Finding the strain along [010] under uniaxial stress that gives WMo2Si6 (C222) its target transverse strain

We want the strain along [010] under uniaxial stress at which the transverse strain of WMo2Si6 (C222) comes to -0.32 %, give or take 0.03 %. Calculations with PET-OMAD-S+D3(BJ) in UPET should tell us. The choice is restricted to the settings we can actually run, which are -1.6, -0.8, +0.8 and +1.6 %.

Starting point: -0.8 %, which gives 0.16 %. So far the result is too high. We know that a crystal that is stretched in one direction usually shrinks across it, so that points to +1.6 % as the next setting. It gives -0.33 %. Close enough to the target of -0.32 %, so we are done after two runs. Exactly -0.32 % would fall at about +1.551 %, going by interpolation between the runs.